Here is a search problem. Which of these 9 crystals that contain sulfur has a density of 5.69 g/cm³ to within 0.07 g/cm³? We answer it with SIESTA 5.4.2 at the PBEsol level, one candidate after another.

We already know the mean atomic mass of every candidate, as listed below.

```
candidate   structure  mean atomic mass (u)
GaCu2BS4        I-42m                 41.98
Mg4SnSe3S2       R-3m                 51.70
RbLaS2           R-3m                 72.12
AlGaAg2S4       I-42m                 55.09
Rh3Sn2S2         R-3m                 87.18
ZrTi2MoS8        C2/m                 44.95
InCd2CuS4       I-42m                 66.43
AgSbSO           P3m1                 69.42
HfMoS4           Cmmm                 67.11
```

Among crystals that contain sulfur, a higher mean atomic mass has mostly gone with a higher density in earlier results, which tells us where to look.

Our first calculation is for AlGaAg2S4, and it gives a density of 4.33 g/cm³.

This is too low, so a crystal with a higher mean atomic mass is chosen next: HfMoS4, with a mean atomic mass of 67.11 u. It gives 5.60 g/cm³.

A straight line through the last two results puts the target at a mean atomic mass of about 67.96 u. Of the remaining candidates, AgSbSO comes nearest (69.42 u), and it gives 5.68 g/cm³.

The result is close enough, so the search can stop here with this crystal.